Among 11 crystals of space group P4/mmm, we want the one that reaches a Debye temperature of 775 K, within 10 K. We compute the Debye temperature with MACE-MPA-0 in MACE, one crystal after another. We know the volume per atom of every candidate from earlier calculations. The table shows them.

```
candidate  volume per atom (Å³)
BaSrPb2O6                16.103
NbCu6Mo                  13.299
Mg2AgAu                  18.169
ZrSnPb2O6                14.429
La2ScTiO6                12.870
Hf2TaNbC4                11.891
Mn6ZnHgCN                12.126
MnZn4Ni3                 12.442
CuIr                     13.305
CaTiTeO2                 18.267
ZrTiCN                   11.338
```

We lean on a trend from earlier results. In crystals of space group P4/mmm, the ones with a larger volume per atom mostly show a lower Debye temperature, and that tells us where to look.

We try CaTiTeO2 first and find 323 K. That is too low, so we pick a crystal with a smaller volume per atom: ZrTiCN, at 11.338 Å³, which gives 770 K. That matches what we want, so this crystal is our answer.